## Density of TeSeO4 (Ima2) as a function of biaxial strain in the (100) plane

This section finds the biaxial strain in the (100) plane giving TeSeO4 (Ima2) a density of 5.29 g/cm³, within 0.02 g/cm³, using PET-OMAD-S calculations in UPET 0.3.1. Runs exist for -4.5, -3, -1.5 and 0 % only. Other settings are not covered.

The search starts at −1.5 %, which gives 4.97 g/cm³. −3 % is chosen next. The value so far is too low, and stretching a crystal usually lowers its density. The run with −3 % gives 5.12 g/cm³. Fitting a straight line to the last two results puts the target near −4.7 %. The run at −4.5 %, the closest available setting, gives 5.28 g/cm³. That lies within the tolerance, so no further runs are made.